# Screening crystals of space group Imm2 for a set value of bulk modulus

Goal: find which of 12 crystals of space group Imm2 has a bulk modulus of 76 GPa, within 2 GPa. Candidates are calculated one at a time with PBEsol in GPAW. For each candidate, the mean nearest-neighbour distance from earlier calculations is listed below.

| candidate | mean nearest-neighbour distance (Å) |
|---|---|
| ZrHfTiSiO8 | 1.88 |
| Al2InP3 | 2.39 |
| Al2InAsP2 | 2.42 |
| GaIn2BiSb2 | 2.76 |
| In3AsP2 | 2.55 |
| In5Sb2As3 | 2.66 |
| Al2InAs3 | 2.48 |
| Cd3Te2Se | 2.69 |
| Al5As4P | 2.43 |
| Zn2BeS3 | 2.18 |
| AlGa2As3 | 2.46 |
| Al2InSb3 | 2.68 |

For crystals of space group Imm2, earlier results link a larger mean nearest-neighbour distance mostly to a lower bulk modulus. The next candidate is chosen accordingly.

Run 1, In3AsP2: 64 GPa. The value falls short, so we choose a smaller mean nearest-neighbour distance. Al2InAs3, with 2.48 Å, gives 67 GPa. A linear estimate from the last two results places the target near a mean nearest-neighbour distance of 2.27 Å. The closest remaining candidate is Zn2BeS3, at 2.18 Å, which gives 84 GPa. A straight line through the last two results puts the target at a mean nearest-neighbour distance of about 2.32 Å. Of the remaining candidates, Al2InP3 comes nearest (2.39 Å) and gives 80 GPa. Above target. The next candidate, Al2InAsP2, has a larger mean nearest-neighbour distance of 2.42 Å and gives 76 GPa. That matches the target of 76 GPa, so this crystal is the one sought. The search ends after five runs.